This search looks for the pressure at which SnSe (GeS type) has a shortest interatomic distance of 2.717 Å, within 0.008 Å. Each run uses PBEsol in the unnamed code. Runs are available only at 0, 1.8, 4.2, 9, 18, 30, 45 and 60 GPa.

The first run, at 18 GPa, gives 2.628 Å. The last result was too low. The next setting was chosen on the side indicated by a known effect. That effect is that pressure usually brings the atoms closer together. With 0 GPa, the value is 2.731 Å.

A linear estimate from the last two runs puts the target near 2.4 GPa. The closest setting is 1.8 GPa, which gives 2.712 Å. The search finished after three runs. The last result is within the tolerance.